# Data for films with (010) faces that contain sulfur: locating a given electron affinity

This section records a search among 9 films with (010) faces that contain sulfur for one with an electron affinity of 3.760 eV, with a tolerance of 0.050 eV. Candidates are calculated one after another with LDA using VASP. The geometries were taken from an earlier relaxation with PBEsol.

The following table lists the band gap of the candidates, drawn from calculations carried out earlier.

| candidate | crystal structure | film | band gap (eV) |
|---|---|---|---|
| Pb5SeS4(010) | Immm | 8.9 Å | 0.729 |
| GePbSeS(010) | Pmn2_1 | 11.5 Å | 0.607 |
| Na2SO4(010) | Fddd | 12.2 Å | 4.277 |
| Ge2TeS(010) | Cm | 8.0 Å | 0.714 |
| Ge3TeSeS(010) | Cm | 9.9 Å | 0.582 |
| LiGaS2(010) | Pna2_1 | 15.8 Å | 2.774 |
| SnS(010) | Pnma | 4.0 Å | 1.144 |
| PbSO3(010) | P2_1/m | 10.6 Å | 3.020 |
| Ge5Te2Se2S(010) | Cm | 8.0 Å | 0.478 |

Previous work on films with (010) faces that contain sulfur shows that a larger band gap usually goes with a smaller electron affinity. Within films with (010) faces that contain sulfur, this serves as a guide when choosing which candidate to calculate.

The search starts with PbSO3(010), which gives 3.433 eV. This is too low, so the next candidate has a smaller band gap: LiGaS2(010), with 2.774 eV. It gives 3.771 eV. The search therefore ends here, after two runs, with this crystal as the answer.